I want to find the strain along [010] under uniaxial stress at which Cs2MnTe2 (Ibam) has a volume per atom of 44.12 Å³, within 0.05 Å³. For this, I run r2SCAN calculations in VASP 6.6.1. The protocol allows runs at -4.5, -3, -1.5 and 0 % and at no other settings.

The first run, at 0 %, gives 44.85 Å³. The result so far is too high. Since stretching a crystal usually gives it more volume, I move to −1.5 %, which gives 44.49 Å³. A straight line through the last two runs reaches the target at about −3.0 %. The nearest available setting is −3 %, which gives 44.14 Å³. The result lies within the tolerance. I end the search after three runs.

The following table records each of the runs above, in the order in which they were made.

```
strain (%)  volume per atom (Å³)
0                          44.85
−1.5                       44.49
−3                         44.14
```